# The transverse strain of Cu3Sn (Pmmn) as a function of strain along [010] under uniaxial stress: work so far

At which strain along [010] under uniaxial stress does Cu3Sn (Pmmn) reach a transverse strain of 0.425 %, within 0.080 %? We settle this with PET-OMAD-S calculations done in UPET. The available settings are -2.4, -1.2, +1.2 and +2.4 %, and any answer must come from this list.

A first run at +2.4 % yields −0.841 %. Our current value was too low. Physics helps here: a crystal that is stretched in one direction usually shrinks across it. That fixes the side of the next setting, +1.2 %, and the run there gave −0.411 %.

A straight line through the last two runs reaches the target at about −1.1 %. The nearest setting available is −1.2 %, and it gives 0.372 %. The value is within the tolerance, and we stopped the search at this point, after three runs in total.